## Finding a crystal with a set maximum zone-centre phonon frequency without LO shift among crystals of space group R3m

Which of 8 crystals of space group R3m has a maximum zone-centre phonon frequency without LO shift of 753 cm⁻¹, within 8 cm⁻¹? Candidates are calculated one at a time, using revPBE+D3(BJ) in CP2K 2026.2.

Each candidate has a mean nearest-neighbour distance from earlier calculations. These are listed below.

| candidate | mean nearest-neighbour distance (Å) |
|---|---|
| CdHgSeS | 2.566 |
| SnPbBiP | 2.668 |
| Al2AsP | 2.364 |
| SiPbAs2 | 2.443 |
| ZnGeN2 | 1.878 |
| Cd2TeSe | 2.685 |
| SnPbAsP | 2.591 |
| In2SbP | 2.622 |

The choice is guided by earlier results for crystals of space group R3m. There, a larger mean nearest-neighbour distance usually means a lower maximum zone-centre phonon frequency without LO shift. Al2AsP is calculated first. It gives 440 cm⁻¹. Too low. ZnGeN2, with a smaller mean nearest-neighbour distance of 1.878 Å, comes next. It yields 754 cm⁻¹. This is the crystal that was looked for. The search took two runs.